The aim is to find the share of Ni replaced by Pd at which the Young's modulus of ScNiSb (half-Heusler) reaches 142.2 GPa, within 2.0 GPa. Calculations with PBEsol in VASP 6.6.1 are used to answer this. Because the runs were restricted to 0, 25, 50, 75 and 100 %, intermediate settings are not considered here.

The first run, at 50 %, gives 152.6 GPa. Too high a value after one run leaves the direction open, so 25 % is tried next and gives 164.1 GPa. The last two runs, joined by a straight line, point to roughly 73 %. Since 75 % is the nearest setting available, it is calculated next and gives 143.3 GPa. With this value inside the tolerance, no further runs are needed.

All calculations made in the course of the search appear in the following table, in chronological order.

| share replaced (%) | Young's modulus (GPa) |
|---|---|
| 50 | 152.6 |
| 25 | 164.1 |
| 75 | 143.3 |